Using LDA in Quantum ESPRESSO 7.5, we search for the biaxial strain in the (001) plane at which the in-plane stress of Cr2As (P4/nmm) equals 3.39 GPa within 0.80 GPa. You can only run the calculation at the following settings: -2, -1, +1 and +2 %.

The calculation at -1 % comes out at -4.23 GPa. The current value is too low. We know that more stretching needs more tensile stress. That points to +2 % as the next setting, and it gives 6.08 GPa. A linear estimate based on the last two runs points to about +1.2 %. We take the nearest available setting, +1 %, which gives 3.49 GPa. The result is within the tolerance, and the search is finished after three runs.